We have 8 elemental crystals and want one with an elastic constant C33 of 125.0 GPa, allowing 2.0 GPa. Calculations with PBE+D3(BJ) in VASP are made for one candidate at a time. We start from values of mean nearest-neighbour distance that were already calculated for every candidate:

```
candidate    mean nearest-neighbour distance (Å)
Te (P3_121)                               2.9169
As (R-3m)                                 2.5384
Se (P3_221)                               2.4447
In (I4/mmm)                               3.3000
Se (P3_121)                               2.4444
S (P3_121)                                2.0770
S (P3_221)                                2.0769
Te (P3_221)                               2.9171
```

A useful guide comes from earlier results for elemental crystals. Those with a larger mean nearest-neighbour distance mostly have a lower elastic constant C33, so we pick candidates with this in mind. Starting with In, we obtain 46.2 GPa. The value lies below the target. Moving to a smaller mean nearest-neighbour distance, we calculate S (P3_121), whose mean nearest-neighbour distance is 2.0770 Å, and get 123.9 GPa. The search is finished, since this crystal comes close enough to 125.0 GPa. It took two runs.